## Choosing among crystals of space group P6/mmm that contain cobalt by their maximum zone-centre phonon frequencies without LO shift

Among 10 crystals of space group P6/mmm that contain cobalt, we look for one with a maximum zone-centre phonon frequency without LO shift within 8.0 cm⁻¹ of 392.4 cm⁻¹. Calculations with PET-OMat-S in UPET 0.3.1 are run for one candidate at a time.

The volume per atom of the candidates, from earlier calculations, is as follows.

\begin{tabular}{lr}
\hline
candidate & volume per atom (Å³) \\
\hline
CaLi9Co2 & 17.68 \\
Co6MoSi6 & 11.68 \\
MgGa6Co6 & 13.44 \\
CaMnCo10 & 13.17 \\
KCo2Hg9 & 25.05 \\
MgCo6Si6 & 11.92 \\
LuCo3P2 & 12.85 \\
LuCo5 & 13.36 \\
YCo6Ge6 & 13.59 \\
VCo6Ge6 & 12.90 \\
\hline
\end{tabular}

The choice is guided by earlier results for crystals of space group P6/mmm that contain cobalt, in which a larger volume per atom mostly comes with a lower maximum zone-centre phonon frequency without LO shift.

1. The first candidate is CaMnCo10, with a maximum zone-centre phonon frequency without LO shift of 341.5 cm⁻¹.
2. Since the value is too low, we choose Co6MoSi6, whose volume per atom is smaller, at 11.68 Å³. Its result is 493.8 cm⁻¹.
3. From a straight line through the two latest results, we expect the target near a volume per atom of 12.67 Å³. The nearest remaining candidate is LuCo3P2, with 12.85 Å³, which gives 392.4 cm⁻¹.

The search is therefore complete after three runs, and this crystal is the answer.